## A target Debye temperature among crystals of four elements

Which of 17 crystals of four elements has a Debye temperature of 190.0 K, within 20.0 K? Candidates are calculated one at a time with MACE-MPA-0 using MACE 0.3.16. The following values of the mean nearest-neighbour distance were calculated earlier. There is one per candidate.

```
candidate,mean nearest-neighbour distance (Å)
Ga3BAs3N (Cm),2.07
MgZnAl4O8 (F-43m),1.94
Al4Ni3Cu3Ag2 (P3m1),2.48
MnSnPN (P3m1),2.06
Ti3Co3SiGe2 (P-62m),2.45
ZrFe6Si5Ge (P-6m2),2.42
Al3CoRhRu (Amm2),2.53
Li4AlAgAu2 (R-3m),2.66
BPSO3 (P1),1.57
Mg2Ge2Sb3P (C2),2.52
Al4Ga2As5P (Cm),2.45
Zr2HfCN2 (P3m1),2.29
ZrTa3WC5 (Cm),2.21
WMoTe2O12 (P4/mmm),1.92
MgZnRh4O8 (F-43m),2.04
SiGe7Sn2C10 (C2),2.00
Ba2TaFeO6 (P4/mmm),2.17
```

Among crystals of four elements, a larger mean nearest-neighbour distance usually goes with a lower Debye temperature. The search uses this to pick the next candidate.

Candidate one is SiGe7Sn2C10. Its calculated Debye temperature is 584.6 K.

This is too high. So a crystal with a larger mean nearest-neighbour distance is next: Li4AlAgAu2, with 2.66 Å. It gives 195.3 K.

This matches the target of 190.0 K within the tolerance. The search ends with this crystal.